Runs with LDA in SIESTA 5.4.2 are to find the pressure at which the volume per atom of HgPbSeS (R3m) is 28.91 Å³, within 0.09 Å³. The settings are limited to 0, 1, 2 and 3 GPa.

Beginning at 0 GPa: 30.68 Å³. Because pressure lowers the volume per atom and the current value is too high, 2 GPa is tried next. It gives 29.42 Å³. A straight line through the last two runs reaches the target near 2.8 GPa. The nearest available setting is 3 GPa, which gives 28.86 Å³. This is within tolerance, and the search ends after three runs.